Calculations with PBE in the unnamed plane-wave code, one candidate at a time, should find which of 9 crystals of space group R-3m has a longitudinal speed of sound of 4.270 km/s within 0.100 km/s.

For each candidate, the volume per atom is already known from earlier calculations:

```
candidate  volume per atom (Å³)
KBiS2                      27.9
YSc4N5                     12.1
Y3In2N5                    14.0
TaW6Mo                     16.3
TiSn3S8                    23.6
Ta2VB6                      8.8
Al4Ni3Ag                   13.6
Zr3Hf2N5                   12.0
KSbS2                      26.6
```

Earlier results for crystals of space group R-3m show that those with a larger volume per atom mostly have a lower longitudinal speed of sound, and this guides the choice of the next candidate.

1. The search starts with Y3In2N5, whose longitudinal speed of sound comes out as 6.300 km/s.
2. A larger volume per atom should bring the value down, so we try TiSn3S8 (23.6 Å³) and find 4.215 km/s.

This crystal is therefore the one the search looks for.